The search concerned 11 bismuth-doped crystals. A change in volume per atom of 3.432 %, with a tolerance of 0.200 %, was to be found, and the candidates were calculated one at a time at the r2SCAN level with the unnamed code.

Values of distance to the site's neighbours from earlier calculations are collected below for all candidates.

```
candidate     crystal structure                      defect  mean distance to neighbours (Å)
RuSe2                      Pa-3  Bi-doped, cell of 24 atoms                            2.808
Mg4TeS3                      Pm  Bi-doped, cell of 32 atoms                            2.839
ZnS                 zinc blende  Bi-doped, cell of 32 atoms                            2.601
Cu2O                      Pn-3m  Bi-doped, cell of 24 atoms                            2.344
Mo3Sn                     Pm-3n  Bi-doped, cell of 32 atoms                            2.884
Nb2CN                      R-3m  Bi-doped, cell of 28 atoms                            2.379
W2Mo3Si3                   Ibam  Bi-doped, cell of 32 atoms                            2.716
Ge2Sn4Te3Se3                 Pm  Bi-doped, cell of 24 atoms                            3.076
Pb3SeS2                  I4/mmm  Bi-doped, cell of 30 atoms                            3.125
IrSnSe                   P2_1/c  Bi-doped, cell of 36 atoms                            2.725
Ti5Sn3                 P6_3/mcm  Bi-doped, cell of 32 atoms                            2.964
```

In earlier results for bismuth-doped crystals, candidates with a larger distance to the site's neighbours mostly showed a smaller change in volume per atom. The search is directed accordingly. The search was started with Bi-doped Cu2O. Its change in volume per atom was found to be 6.186 %. A result above the target was obtained, so Bi-doped ZnS was selected, having a larger distance to the site's neighbours of 2.601 Å. The calculation gave 3.103 %. Since the last result was too low, a candidate with a smaller distance to the site's neighbours was taken. For Bi-doped Nb2CN (2.379 Å), 3.447 % was obtained. This crystal is therefore the one that was sought, and the search is ended.